Which of 15 crystals of three elements comes to a band gap of 1.3 eV, within 0.1 eV, was determined through successive HSEsol calculations in the unnamed plane-wave code, one candidate per run. The underlying structures are those obtained from an earlier relaxation with PBE+D3(BJ). The following table lists the candidates with their previously known mean atomic masses.

| candidate | structure | mean atomic mass (u) |
|---|---|---|
| Re2Se3S | P-6m2 | 107 |
| WMoS4 | C2/m | 68 |
| Bi3SbTe6 | Pm | 151 |
| YCuCl4 | P2/m | 49 |
| LiBiO2 | P4mm | 62 |
| W2Te3Se | P-6m2 | 138 |
| Ga3InS4 | P3m1 | 57 |
| CrWO6 | Pm | 41 |
| CuBiO2 | P4mm | 76 |
| InCuCl4 | P2/m | 53 |
| Nb2Mo2O11 | R-3m | 37 |
| ZnSn3O4 | I4mm | 61 |
| InSb3Se6 | R3m | 95 |
| La2I3Cl3 | Amm2 | 96 |
| ReTeS | P6_3mc | 115 |

Earlier results for crystals of three elements show that those with a higher mean atomic mass mostly have a smaller band gap, and this trend guided the choice. The search begins with Re2Se3S, which gives 0.0 eV. The result lies below the target, and the search moves to a lower mean atomic mass. For WMoS4 (68 u) the calculation yields 1.3 eV. Its result meets the target of 1.3 eV within the tolerance, which identifies it as the crystal sought.